The volume per atom of ZrMo2O8 (P-3m1) as a function of biaxial strain in the (0001) plane: work so far

We want to find the biaxial strain in the (0001) plane at which the volume per atom of ZrMo2O8 (P-3m1) comes to 16.284 Å³, to within 0.030 Å³, using PBE+D3(BJ) calculations in VASP. We can run the calculation at -1.5, -0.75, 0, +0.75 and +1.5 %, but not at settings between these values.

The first run, at 0 %, gives 16.109 Å³. That is too low, and one run does not tell us which way to go, so we made a second run at -0.75 %. It gives 16.207 Å³. A linear estimate from the two most recent runs gives about -1.34 %. The nearest available setting is -1.5 %, which yields 16.294 Å³. This result is inside the tolerance, so the search is complete.